Calculations with HSE06 in VASP are used to search 13 films that contain bromine for one whose ionisation energy comes to 5.11 eV, allowing a deviation of 0.10 eV, with one candidate calculated at a time. The crystal structures used in these calculations had previously been relaxed with PBEsol. The table below gives the band gap of the candidates, taken from earlier calculations.

\begin{tabular}{lrrr}
\hline
candidate & crystal structure & film & band gap (eV) \\
\hline
Cs2PtI2Br4(110) & – & 8 Å, I at the surface & 1.75 \\
CaBr2(001) & Pnnm & 4.3 Å & 6.03 \\
InBr(010) & Cmcm & 6.0 Å & 3.03 \\
Cs3H3Br2F4(100) & – & 9 Å, Br at the surface & 5.29 \\
RbAg2Br3(001) & – & 10 Å, Ag at the surface & 2.62 \\
CdBiBrO2(010) & P2\_1/m & 8.4 Å & 4.01 \\
Sn2SbBr(11-20) & P-6m2 & 4.3 Å & 0.75 \\
Cs2WBr2Cl4(110) & – & 7 Å, Br at the surface & 0.47 \\
In2IBr(110) & Amm2 & 9.8 Å & 1.84 \\
Ge4Br(111) & – & 13 Å, H-capped, Br at the surface & 0.91 \\
Cs2PtBr6(110) & – & 8 Å, Br at the surface & 2.76 \\
Cs2RbBr3(001) & – & 10 Å, Cs at the surface & 5.27 \\
Cd2AsBr(11-20) & P3m1 & 4.4 Å & 2.68 \\
\hline
\end{tabular}

For films that contain bromine, earlier results indicate that a larger band gap mostly comes with a higher ionisation energy. This relation is used to direct the search.

The search opens with Cs3H3Br2F4(100), for which the ionisation energy comes to 7.13 eV.

Because the value exceeds the target, In2IBr(110) is tried next, since its band gap of 1.84 eV is smaller. It returns 5.07 eV.

This is accordingly the crystal that the search set out to find.